This search asks which of 13 crystals that contain aluminium reaches a Debye temperature of 484.27 K, within 8.00 K. The Debye temperature is computed for a single candidate at each step, with PBEsol in the unnamed code. Earlier calculations give the mean nearest-neighbour distance of each candidate, listed below.

| candidate | structure | mean nearest-neighbour distance (Å) |
|---|---|---|
| AlGa3Cd4As4S4 | R3m | 2.41 |
| ScAlIn2O6 | R3 | 1.99 |
| TaAlCuAg | P4mm | 2.63 |
| TaAl3Rh2 | P4mm | 2.56 |
| AlCuMo | Imma | 2.52 |
| AlGa2Cu3O6 | C2/m | 1.87 |
| Al6PN5 | P31m | 1.93 |
| Y3AlO6 | R3 | 2.03 |
| AlInO3 | R-3c | 1.94 |
| ZrHfAl4 | F-43m | 2.78 |
| Al3NiCuRu | P4mm | 2.52 |
| Al5As4P | Imm2 | 2.42 |
| Al4AsP3 | Cm | 2.38 |

Among crystals that contain aluminium, a larger mean nearest-neighbour distance has mostly gone with a lower Debye temperature in earlier results, which helps us decide what to try. Our first calculation is for TaAlCuAg, and it gives a Debye temperature of 348.89 K. With the result below the target, the next choice is Al4AsP3, which has a smaller mean nearest-neighbour distance of 2.38 Å. Its result is 483.42 K. This crystal is the one we were looking for, and the search stops here.